Among 12 crystals of four elements, we look for a mean nearest-neighbour distance of 2.45 Å within 0.03 Å. Candidates are run one after another with PBE+D3(BJ) in VASP.

Known values of mean atomic mass for all candidates:

```
candidate,structure,mean atomic mass (u)
TiReSe2S2,Pm,76.0
ReW3Te4S4,Pm,114.7
ZnCuSn2O4,P4mm,53.8
WMoTe2Se2,Pm,115.5
Bi2Sb2Te3Se3,R3m,128.1
W2Mo2Te7Se,Pm,127.6
YTaBr3Cl5,P1,68.7
GeSnSe2S2,P3m1,68.9
Pt4Te3Se4S,Pm,125.9
CaCdH4O4,P2/m,22.1
TiSnP2I2,Pm,80.4
NbMoTe2Se2,P3m1,100.3
```

Guiding the search is a trend seen earlier in crystals of four elements, whose members with a higher mean atomic mass mostly show a larger mean nearest-neighbour distance.

We start with W2Mo2Te7Se, which gives 2.69 Å. With the result too high, we turn to ReW3Te4S4, which has a lower mean atomic mass (114.7 u). Result: 2.54 Å. The linear estimate from the last two results is a mean atomic mass of about 107.0 u. NbMoTe2Se2, with 100.3 u, is nearest among those left and gives 2.63 Å. This run on NbMoTe2Se2 went the wrong way, showing that mean atomic mass is not the only factor. We continue the search. With the result too high, we turn to TiSnP2I2, which has a lower mean atomic mass (80.4 u). Result: 2.61 Å. The value lies above the target. Next is YTaBr3Cl5, whose mean atomic mass of 68.7 u is lower, and it gives 2.45 Å. That matches the target of 2.45 Å, and the search among crystals stops here.